Finding the biaxial strain in the (001) plane at which TaNbN (Cm) reaches a target strain normal to the plane

We sought the biaxial strain in the (001) plane at which the strain normal to the plane of TaNbN (Cm) reaches 0.9 %, within 0.2 %, using MACE-MPA-0 calculations in MACE 0.3.16. Within this study, runs can be made at -1.6, -0.8, +0.8 and +1.6 % and at no other setting.

At -1.6 %, the initial calculation yields 2.0 %. At this stage the result was too high. It is known that a crystal that is stretched in a plane usually gets thinner across it, so +0.8 % was chosen next, giving -0.9 %.

The linear estimate from the last two runs is about -0.69 %. Choosing the nearest setting, -0.8 %, gives 1.0 %. This lies within the tolerance, and the search for 0.9 % ended after three runs.